The minimum direct gap across crystals of space group C2/m that contain sulfur and the search for a target value

Which of 11 crystals of space group C2/m that contain sulfur has a minimum direct gap of 1.5 eV, within 0.1 eV? The minimum direct gap is calculated for one candidate at a time with PBE in the unnamed code.

As a guide, the known values of the mean atomic mass are listed below for each candidate.

| candidate | mean atomic mass (u) |
|---|---|
| Pb7SeS6 | 123 |
| NaLi2Bi3S6 | 71 |
| RbKLa2S4 | 66 |
| Sb2As2Te3S3 | 87 |
| Pb2SO5 | 66 |
| Zr2PtSnS8 | 63 |
| Ga4GeS8 | 47 |
| Na2AgBi3S6 | 81 |
| RbKLu2S4 | 75 |
| Pb5Se3S2 | 134 |
| Pb6Te2SeS3 | 139 |

In crystals of space group C2/m that contain sulfur, as earlier results show, those with a higher mean atomic mass mostly have a smaller minimum direct gap. The search is directed accordingly.

The search begins with Pb2SO5. Its minimum direct gap is 3.2 eV. This is too high, so a crystal with a higher mean atomic mass comes next: Pb5Se3S2, whose mean atomic mass is 134 u. It gives 0.5 eV. This is too low, so a crystal with a lower mean atomic mass comes next: Pb7SeS6, whose mean atomic mass is 123 u. It gives 0.5 eV. Because this is too low, the search moves to Na2AgBi3S6, a crystal with a lower mean atomic mass of 81 u. Its result is 1.4 eV. This value agrees with the target of 1.5 eV within the tolerance, so this crystal is the one looked for.